# Finding the pressure at which SiO2 (P3_221) reaches a target band gap

The band gap of SiO2 (P3_221) is to reach 5.98 eV, within 0.03 eV, by a suitable choice of pressure. Calculations with PBE in the unnamed plane-wave code find it. Only the settings -1, 0, 0.9, 2.1, 4.5 and 9 GPa can be used for runs.

At 0 GPa, the first run gives 5.68 eV.

Too low. A single run does not tell the direction, so we try 4.5 GPa as well and get 5.98 eV. Close enough to 5.98 eV, within the tolerance. Done.